Among 14 crystals that contain zinc, one with a band gap of 0.98 eV is sought. The tolerance is 0.10 eV. Candidates are calculated one after another with AM05 in Quantum ESPRESSO 7.5. Before these calculations, all structures were relaxed with PBE. The following table gives the mean atomic mass of each candidate, known beforehand.

| candidate | structure | mean atomic mass (u) |
|---|---|---|
| K4ZnP2 | R-3m | 41 |
| ZnRh2O4 | spinel | 48 |
| CaZnCd2O4 | Pm | 49 |
| Ti4ZnCd | Cmmm | 62 |
| Zn4CdS5 | I-4m2 | 53 |
| Ca2ZnCdS4 | P4/mmm | 48 |
| MgZn2CdS4 | P3m1 | 49 |
| Ta2Zn2O7 | C2/m | 55 |
| ZnTe | NiAs type | 96 |
| Mg3ZnO4 | P4/mmm | 25 |
| Zn2AlAg | F-43m | 66 |
| Mg2ZnHgTe4 | R3m | 103 |
| MgZnHg2Te2Se2 | Pmm2 | 113 |
| Zn4TeSe2S | Pm | 72 |

The choice of candidates is guided by earlier results. For crystals that contain zinc, those with a higher mean atomic mass mostly have a smaller band gap.

The search starts with Mg2ZnHgTe4. The result is 0.56 eV.

The value is below the target. The next candidate should have a lower mean atomic mass. Zn4TeSe2S has 72 u, and it gives 0.58 eV.

The result is too low. So the search turns to a lower mean atomic mass. The choice is Ti4ZnCd, at 62 u. Its result is 0.00 eV.

The result for Ti4ZnCd departs from the expected trend. The mean atomic mass does not account for everything. Further candidates follow. Because the result is too low, a candidate with a lower mean atomic mass followed, namely ZnRh2O4 with 48 u. The calculated value is 0.75 eV.

By a straight line through the last two points, the target lies near a mean atomic mass of 44 u. Of the candidates left, K4ZnP2 is closest, with 41 u. It yields 1.01 eV.

The target of 0.98 eV is reached within the tolerance. This crystal is the answer, found after five runs.